The question was at which share of Sn replaced by Ge the mean nearest-neighbour distance of SnO2 (rutile) would reach 1.922 Å, within 0.004 Å, and we answered it with PBE calculations in Quantum ESPRESSO 7.5. Only the settings 0, 25, 50, 75 and 100 % are admissible for the calculations.

At 0 %, the starting point, the calculation gave 2.090 Å.

That first run, at the outermost setting, gave a value that was too high. Nothing lay past it, so we went the other way to 25 %, and the result was 1.991 Å.

A straight line through the last two runs reached the target at about 42 %. The nearest setting available was 50 %, and it gave 1.932 Å.

The direction was right, but we had not gone far enough. We continued to 100 %, which came out at 1.900 Å.

Going by a straight line through the two latest results, the target sat at roughly 66 %. The closest setting on offer was 75 %, which came out at 1.921 Å.

This was close enough to 1.922 Å, so no further runs were needed.